## A scan over the share of S replaced by Se to reach a wanted band gap for Mg2GaAgS4 (Pmn2_1)

We want to find the share of S replaced by Se that brings the band gap of Mg2GaAgS4 (Pmn2_1) to 2.91 eV, give or take 0.03 eV, using HSE06@PBE in GPAW. The geometries used here come from an earlier relaxation with r2SCAN. Runs can be done at 0, 37.5, 50, 87.5 and 100 %, but not at any setting in between or beyond.

A first calculation at 0 % yields 3.42 eV. Starting at one end of the range gave a value above what we want. From here the search can only go one way, so we try 37.5 %. The result is 2.97 eV. The change helped, just not enough, so we push on to 50 %. The result there is 2.90 eV. This result is close enough, so no further runs are needed.

The following table gathers the runs above, listed in the sequence in which they were performed.

| share replaced (%) | band gap (eV) |
|---|---|
| 0 | 3.42 |
| 37.5 | 2.97 |
| 50 | 2.90 |